**Step by step: screening crystals of two elements for their transverse speed of sound**

Our question: among 13 crystals of two elements, which one has a transverse speed of sound of 1.644 km/s, to within 0.060 km/s? Each candidate is calculated separately with CHGNet 0.3.0 in the chgnet package.

Before starting, it helps to list what we already know: the mean atomic mass of every candidate.

```
candidate     structure  mean atomic mass (u)
CdTe        zinc blende                 120.0
DyAl2       cubic Laves                  72.2
Ga2Au      antifluorite                 112.1
Mg2Pd      antifluorite                  51.7
NiF2             rutile                  32.2
HfCo          CsCl type                 118.7
AuPd3              Cmmm                 129.1
Na3As          P6_3/mmc                  36.0
TaC           rock salt                  96.5
LaN           rock salt                  76.5
HgS         zinc blende                 116.3
YAs           rock salt                  81.9
LaBi          rock salt                 173.9
```

Among crystals of two elements, earlier results show that the transverse speed of sound is mostly lower when the mean atomic mass is higher. This guides our choice of candidate.

1. First up is HfCo, for which we obtain 1.161 km/s.
2. To bring the value up toward the target, we try YAs, with a lower mean atomic mass of 81.9 u. The result is 1.621 km/s.

This crystal matches the target closely enough, and the search is complete.